Find the biaxial strain in the (0001) plane at which MoTeSe (P-6m2) has a density of 7.09 g/cm³, within 0.01 g/cm³. The runs use rev-vdW-DF2 in VASP 6.6.1. Only the settings 0, +0.75, +1.5 and +2.25 % can be used for runs.

At 0 %, the first run gives 7.33 g/cm³.

With the value too high and given that stretching a crystal usually lowers its density, the search moves to +0.75 %. Result: 7.25 g/cm³.

A linear estimate gives about +2.25 %. The nearest setting that can be run is +2.25 %. It gives 7.09 g/cm³.

Close enough to 7.09 g/cm³, within the tolerance. Done.

The table below collects each run in turn, from first to last.

| strain (%) | density (g/cm³) |
|---|---|
| 0 | 7.33 |
| 0.75 | 7.25 |
| 2.25 | 7.09 |